The question here is at which pressure the minimum direct gap of Rb5ICl4 (P4/mmm) reaches 4.404 eV, within 0.010 eV. Calculations with SCAN in VASP 6.6.1 answer it. The structures were not relaxed with the same method. That step had been done with PBE beforehand. One thing to be aware of is that the setting cannot be varied freely. Runs are possible at 0, 0.5, 1 and 1.5 GPa and at no other values.

I started at 1.5 GPa, which gives 4.674 eV. Starting at an extreme setting has a useful consequence here: the value was too high, so every remaining candidate lies on the same side. The next run used 0.5 GPa and returned 4.512 eV. From the last two runs, a linear estimate gives about -0.17 GPa. Taking the nearest available setting, 0 GPa, the result is 4.403 eV. This result is within the tolerance, which ends the search.